### Adjustment of pressure to meet a lattice parameter c specification for Au3Pd3Sn2 (Pmm2)

Question: at which pressure does the lattice parameter c of Au3Pd3Sn2 (Pmm2) reach 4.9392 Å, within 0.0050 Å? Calculations with r2SCAN in VASP are used to answer it. Only the following settings can be checked: 0, 4, 8 and 12 GPa.

Starting at 8 GPa yields 4.9033 Å. At this stage the value is too low. Given that pressure usually shortens the lattice parameters, 0 GPa is the setting to try. It returns 4.9791 Å.

On a linear estimate the target lies at about 4.2 GPa. Running at the nearest available setting, 4 GPa, yields 4.9401 Å. That meets the target: at 4 GPa, the result is 4.9401 Å, after three runs in total.